Among 17 crystals that contain niobium, one with a mean nearest-neighbour distance of 2.1711 Å is sought, within 0.0300 Å. The candidates are calculated one by one with vdW-DF-cx in SIESTA 5.4.2.

For every candidate, the mean atomic mass is already available. The list follows.

```
candidate                  mean atomic mass (u)
NbAl3 (I4/mmm)                            43.46
TiNbB (P3m1)                              50.53
Ba2LaNbO6 (C2/m)                          60.25
CsNbO3 (cubic perovskite)                 54.76
Nb2Se5 (I4/mmm)                           82.95
TaNb3TeS7 (Cm)                            67.64
BaSrNb2O6 (Fm-3m)                         50.68
TiNbSi (P3m1)                             56.29
Ta5NbPtIr (Pmm2)                         173.12
CsNbS3 (cubic perovskite)                 64.40
LiScNbAlO6 (Pm)                           26.78
NbCrN (P4/nmm)                            52.97
Nb2O5 (I4/mmm)                            37.97
NbWSi4 (Amm2)                             64.85
HfNb3N4 (C2/m)                            64.15
LiNbCl6 (R-3)                             39.07
NbPt2S6 (C2/m)                            75.05
```

Candidates are chosen with one trend in mind. In earlier results for crystals that contain niobium, those with a higher mean atomic mass mostly show a larger mean nearest-neighbour distance. The first candidate is LiScNbAlO6. Its mean nearest-neighbour distance comes out as 1.8970 Å. The last result is too low. A higher mean atomic mass should help, so Ba2LaNbO6 (60.25 u) is calculated. It gives 2.1804 Å. This crystal is the one that was searched for.